At which biaxial strain in the (001) plane does GaAlP2 (P-4m2) attain a mean nearest-neighbour distance of 2.356 Å, within 0.002 Å? r2SCAN calculations in VASP 6.6.1 address this. Runs are available at -2, -1, 0, +1 and +2 % and at no intermediate values.

A first calculation at 0 % returns 2.365 Å.

Because stretching a crystal usually moves its atoms apart, a result that is too high points to -1 % as the next setting. This run gives 2.357 Å. This lies within the tolerance of the target, so the search ends after two runs.